### Setting the strain normal to the plane of Zr2HfTiN4 (Pmm2) by adjusting the biaxial strain in the (001) plane

Here I determine the biaxial strain in the (001) plane at which Zr2HfTiN4 (Pmm2) reaches a strain normal to the plane of -1.05 %, within 0.10 %, by calculation with PBEsol in Quantum ESPRESSO 7.5. The settings available to me are -2, -1, +1 and +2 %, and nothing in between.

I start at +1 %, which gives -0.55 %.

The result is too high. I know that a crystal that is stretched in a plane usually gets thinner across it, so the next setting is +2 %. It gives -1.09 %.

This satisfies the tolerance, so no further run is needed.

I estimate by interpolation between the runs that exactly -1.05 % corresponds to about +1.93 %.